The aim is to find the biaxial strain in the (001) plane at which GaAl3N4 (C2/m) has a strain normal to the plane of -1.21 %, to within 0.10 %. Each run uses SevenNet-0+D3(BJ) in SevenNet 0.13.0. No setting other than -2, -1, +1 and +2 % is available for a run.

Starting at -2 %, the calculation returns 1.16 %. The current result is too high, and a crystal that is stretched in a plane usually gets thinner across it. This points to +1 % as the next setting. The run there gives -0.60 %.

A linear estimate from the last two results puts the target near +2.0 %. The closest setting available, +2 %, gives -1.21 %. This meets the tolerance. The search is complete.